Using LAMMPS 22 Jul 2025 with Stillinger-Weber, the surface energy was computed candidate by candidate to find which of 14 films that contain sulfur comes to 0.918 J/m² within 0.020 J/m². From earlier calculations, the mean nearest-neighbour distance is already known for every candidate. These values are collected below.

| candidate | crystal structure | film | mean nearest-neighbour distance (Å) |
|---|---|---|---|
| ZnCd2SeS2(100) | I-4m2 | 8.1 Å | 2.4545 |
| Zn2TeS(11-20) | R3m | 8.2 Å | 2.4301 |
| Zn5Te2SeS2(010) | Imm2 | 8.2 Å | 2.4583 |
| Hg3SeS2(010) | Cm | 6.3 Å | 2.5535 |
| CdHg2Se2S(100) | Cmc2_1 | 6.4 Å | 2.5664 |
| Cd6TeSe2S3(10-10) | P31m | 13.0 Å | 2.5633 |
| ZnS(110) | zinc blende | 13.3 Å | 2.3395 |
| Cd4HgS5(11-20) | R3m | 8.3 Å | 2.5276 |
| Zn6TeSe3S2(100) | C2 | 17.9 Å | 2.4138 |
| Cd2HgS3(11-20) | P3m1 | 8.3 Å | 2.5279 |
| Cd3TeSeS(010) | Imm2 | 8.9 Å | 2.6094 |
| HgS(110) | zinc blende | 10.4 Å | 2.5365 |
| Cd2SeS(11-20) | P3m1 | 10.5 Å | 2.5486 |
| ZnCd4Se2S3(100) | Imm2 | 8.2 Å | 2.4813 |

For films that contain sulfur, earlier results indicate that the surface energy is mostly lower where the mean nearest-neighbour distance is larger. This relation was used to choose candidates.

Calculation starts with Zn6TeSe3S2(100), which gives 1.004 J/m². The value lies above the target. The search therefore moves to Zn5Te2SeS2(010), whose mean nearest-neighbour distance of 2.4583 Å is larger, and obtains 0.872 J/m². A straight line through the last two results puts the target at a mean nearest-neighbour distance of about 2.4428 Å. Of the remaining candidates, ZnCd2SeS2(100) comes nearest (2.4545 Å) and gives 0.925 J/m². Because this result lies within the tolerance, this crystal is the one sought, identified after three runs.